## The minimum direct gap of Al7As2P3N2 (Cm) as a function of pressure

The aim is to determine at which pressure the minimum direct gap of Al7As2P3N2 (Cm) reaches 0.869 eV, within 0.005 eV. This is addressed with calculations at the LDA level in CP2K. Calculations are available only at 0, 1.5, 3 and 6 GPa.

A first calculation at 0 GPa yields 0.878 eV. A value that is too high at the very edge of the range leaves only one direction open. Accordingly, 3 GPa is tried next, with a result of 0.830 eV.

The target is now bracketed by the runs at 0 GPa and 3 GPa. A run at 1.5 GPa, between these two settings, gives 0.853 eV. The search ends without a setting that satisfies the tolerance. Settings 0 GPa and 1.5 GPa are neighbours, and the target of 0.869 eV lies between their results. Of these, 0 GPa comes closest, at 0.878 eV. Interpolating linearly, the target would be reached near 0.5 GPa.

The runs described above are listed below in the order in which they were carried out.

```
pressure (GPa)  minimum direct gap (eV)
0                                 0.878
3                                 0.830
1.5                               0.853
```